The question is which share of Mg replaced by Zn gives Mg3CoF8 (C2/m) a lattice parameter c of 4.69 Å, within a tolerance of 0.01 Å. Each step is a calculation with r2SCAN, carried out in VASP 6.6.1. Because runs can only be performed at 0, 33.3, 66.7 and 100 %, the question comes down to choosing among these settings.

The first run, at 0 %, gives 4.63 Å. The search began at the edge of the range, where the result turned out too low. That narrowed the options to settings on one side only, and the following run, with 66.7 %, gives 4.67 Å. Heading the right way but not yet far enough, the search pushes on to 100 %, where the result is 4.69 Å. With that, the target of 4.69 Å is met within the tolerance, and three runs turned out to be enough.

Gathered in one place, the runs look like this, listed from first to last.

| share replaced (%) | c (Å) |
|---|---|
| 0 | 4.63 |
| 66.7 | 4.67 |
| 100 | 4.69 |